Calculations with WC in SIESTA are run on 12 films that contain tin, one after the other, until one has a surface energy of 0.25 J/m² within 0.03 J/m². For each candidate, the mean nearest-neighbour distance from earlier calculations is shown in the table.

| candidate | crystal structure | film | mean nearest-neighbour distance (Å) |
|---|---|---|---|
| GeSnTe2(110) | P4/mmm | 12.2 Å | 2.89 |
| NiAuPdSn(11-20) | P3m1 | 4.0 Å | 2.51 |
| SnPbSeS(11-20) | R3m | 12.6 Å | 2.73 |
| Ba2SnO4(001) | I4/mmm | 20.2 Å | 2.25 |
| Cu2SnTe3(010) | Imm2 | 19.3 Å | 2.59 |
| SnS2(110) | I-42d | 7.8 Å | 2.37 |
| SnS(110) | Pnma | 3.8 Å | 2.65 |
| SnSiO4(010) | Cmmm | 6.4 Å | 1.86 |
| Sn2SbCl(11-20) | R-3m | 4.5 Å | 2.81 |
| ZnSnTeC(11-20) | R3m | 3.8 Å | 2.16 |
| PtSn2(111) | fluorite | 3.7 Å | 2.80 |
| ZnSnF6(10-10) | R-3 | 7.6 Å | 1.96 |

The choice is guided by earlier results for films that contain tin. In these, the surface energy is mostly lower where the mean nearest-neighbour distance is larger.

1. We start with ZnSnTeC(11-20), which gives 0.52 J/m².
2. The result exceeds the target. We move to NiAuPdSn(11-20), with a larger mean nearest-neighbour distance of 2.51 Å, and get 1.24 J/m².
3. The result for NiAuPdSn(11-20) moved away from the target, against the rule of thumb. The mean nearest-neighbour distance is not all that counts. The search continues. To bring the value down, a crystal with a larger mean nearest-neighbour distance is chosen. This is GeSnTe2(110) (2.89 Å), which gives 0.24 J/m².

This is the crystal sought. The search ends after three runs.